The aim is to find the biaxial strain in the (0001) plane at which the mean nearest-neighbour distance of BiI3 (P-3) equals 3.101 Å to within 0.001 Å. Calculations were performed with PBE+D3(BJ) in VASP. Within this data set, the setting takes the values 0, +1.2, +2.4 and +3.6 % only.

The initial calculation at 0 % yields 3.089 Å. The result is too low. The side of the next step is fixed by the fact that stretching a crystal usually moves its atoms apart, and the run at +2.4 % gave 3.098 Å.

From a straight line through the previous two runs, the target is expected at about +3.2 %. The next run was therefore made at +3.6 % and gives 3.101 Å. With this result inside the tolerance, the search is complete. It required three runs.